Calculations with PBE in VASP are used to find the biaxial strain in the (001) plane at which the density of Mg3Zn2Cd3O8 (Pmm2) comes to 6.34 g/cm³, allowing a deviation of 0.02 g/cm³. The available settings are restricted to -3, -1.5, 0, +1.5 and +3 %, and no intermediate values can be computed.

At +3 %, the starting point, the result is 5.89 g/cm³.

The value obtained so far is too low. Since stretching a crystal usually lowers its density, the next run is made at 0 %, which gives 6.12 g/cm³.

A straight line through the last two runs reaches the target at about −2.9 %. The nearest available setting is −3 %, which gives 6.33 g/cm³.

The deviation from the target is within the tolerance, and the search ends here.